It is to be determined at which strain along [11-20] under uniaxial stress the uniaxial stress of Cu2AsBr (P3m1) reaches 0.266 GPa, within 0.060 GPa. This is answered by calculations with PBEsol in GPAW 26.7.0. Runs are restricted to the settings -3, -1.5, +1.5 and +3 %.

A first calculation at -3 % yields -0.628 GPa. The next setting is +1.5 %, since the value so far is too low and more stretching needs more tensile stress. The run with +1.5 % returns 0.283 GPa. This result is accepted as within the tolerance, and the search is concluded. An exact value of 0.266 GPa is expected at roughly +1.42 %, as estimated by interpolation between runs.